The goal is a Drude plasma energy of 5.1 eV, within 0.1 eV, among 12 crystals with the Heusler structure. The candidates are calculated one by one with PBE in VASP 6.6.1. We start from the Fermi velocity of each candidate, which earlier calculations provide, as shown in the following table.

| candidate | mean Fermi velocity (×10⁵ m/s) |
|---|---|
| LiIn2Rh | 8.79 |
| LiAl2Rh | 8.07 |
| Al2CoCu | 5.43 |
| FeCo2Pt | 2.37 |
| MnNi2Sb | 4.34 |
| TiTaRu2 | 3.35 |
| NbMnRu2 | 3.41 |
| CaInAu2 | 9.42 |
| LiGa2Rh | 7.82 |
| TiCu2Ag | 3.20 |
| FeRu2Si | 3.28 |
| LuInAu2 | 9.01 |

To pick candidates, we rely on what earlier results for crystals with the Heusler structure show: those with a higher Fermi velocity mostly also have a higher Drude plasma energy.

Starting with CaInAu2, the Drude plasma energy is 6.4 eV.

That is too high, so a crystal with a lower Fermi velocity is next: Al2CoCu, whose Fermi velocity is 5.43 ×10⁵ m/s. It gives 6.1 eV.

The target lies below this value. The next crystal should have a lower Fermi velocity, and TiCu2Ag, at 3.20 ×10⁵ m/s, is chosen. Its result is 4.1 eV.

A straight line through the last two results puts the target at a Fermi velocity of about 4.31 ×10⁵ m/s. Of the remaining candidates, MnNi2Sb comes nearest with 4.34 ×10⁵ m/s, and it gives 5.1 eV.

That matches the target of 5.1 eV closely enough, and this crystal is the one the search was after.